Finding a given volume per atom among crystals that contain magnesium

Which of 10 crystals that contain magnesium has a volume per atom of 18.82 Å³, within 0.90 Å³? The volume per atom is calculated with BLYP in VASP 6.6.1, one candidate at a time. The mean atomic mass is known for every candidate. It is given below:

```
candidate          mean atomic mass (u)
MgC2 (P4_2/mnm)                    16.1
Mg3Sb2 (P-3m1)                     63.3
MgS (rock salt)                    28.2
MgS (zinc blende)                  28.2
CsMg3 (Pmm2)                       51.5
MgSi (P4/mmm)                      26.2
MgS (wurtzite)                     28.2
MgB2 (P6/mmm)                      15.3
MgTe2 (P4/mmm)                     93.2
MgTe (wurtzite)                    76.0
```

The choice is guided by earlier results. For crystals that contain magnesium, a higher mean atomic mass mostly means a larger volume per atom.

We start with CsMg3, which gives 42.08 Å³. The result is above the target, so we pick a crystal with a lower mean atomic mass. This is MgB2, with 15.3 u. It yields 9.74 Å³. Drawing a straight line through the last two points gives a mean atomic mass near 25.5 u. MgSi, at 26.2 u, is the nearest remaining choice. It yields 18.54 Å³. The result matches the target within the tolerance. The search ends with this crystal after three runs.